**Thickness of a film with (110) faces as a handle on the work function of ZnCu (CsCl type)**

We look for the thickness of a film with (110) faces that gives ZnCu (CsCl type) a work function of 4.72 eV, within 0.01 eV, using PBEsol calculations in GPAW. You may choose from 6.2, 8.2, 10.3 and 12.4 Å, and no other settings are possible.

At 10.3 Å, the first run gives 4.77 eV. Next, to find out which way to move from a value that is too high, we run at 6.2 Å: 4.67 eV. The target lies between the results at 6.2 Å and 10.3 Å, so the next run is at 8.2 Å, between the two. It gives 4.73 eV. The target of 4.72 eV is now met within the tolerance, and the search is complete.